We search 12 crystals of three elements for a Fermi velocity of 6.033 ×10⁵ m/s, within 0.200 ×10⁵ m/s. One candidate is calculated at a time, with PBE in Quantum ESPRESSO 7.5. Before these calculations, all structures had been relaxed with LDA. The table lists the mean atomic mass of each candidate. These values are already known.

```
candidate  structure  mean atomic mass (u)
AgAu2Sn        P-6m2                 155.1
NiPtSi2         P4mm                  77.5
MgHfBi2         R-3m                 155.2
MgHfSb2         R-3m                 111.6
VBC            P-6m2                  24.6
MnZn2Ni       P4/mmm                  61.1
CaCuO2        P4/mmm                  33.9
TaNbN2          P3m1                  75.5
PdPTe             Cm                  88.3
NiIrSi2         P4mm                  76.8
CuPbO2        P4/mmm                  75.7
Nb2AsP          Imm2                  72.9
```

The choice follows a trend seen in earlier results for crystals of three elements. When the mean atomic mass is higher, the Fermi velocity is mostly higher too. The first candidate is MnZn2Ni. Its Fermi velocity comes out as 4.163 ×10⁵ m/s. Below the target, so we move to a higher mean atomic mass. MgHfSb2 has 111.6 u and gives 6.076 ×10⁵ m/s. This crystal meets the target of 6.033 ×10⁵ m/s. The search ends here.